Sought: the share of Ge replaced by C that gives Si3Ge2Sn (Cm) a mean nearest-neighbour distance of 2.141 Å ± 0.020 Å. Method: r2SCAN. Program: GPAW 26.7.0. Calculations are available only at 0, 25, 50, 75 and 100 %.

An initial calculation at 0 % gives 2.427 Å. Run 1 was placed at a boundary setting and returned a value above the target. All remaining candidates lie on one side of it. The next run, at 25 %, returned 2.287 Å. The straight line through the previous two results meets the target at roughly 51 %, so the next run is at 50 %, the closest setting available. It gives 2.137 Å. The deviation from the target 2.141 Å is within the tolerance, so the search stops here.